For HfW2N3 (P2/m), we search for the pressure that gives a lattice parameter a of 5.241 Å, with a tolerance of 0.003 Å. The calculations use PBEsol in SIESTA. The available settings are 0, 2.5, 5 and 10 GPa. Nothing in between can be computed.

Starting at 0 GPa, we obtain 5.256 Å.

The result so far is too high. Since pressure usually shortens the lattice parameters, the next run uses 2.5 GPa, which gives 5.242 Å. The result lies within the tolerance, which completes the search.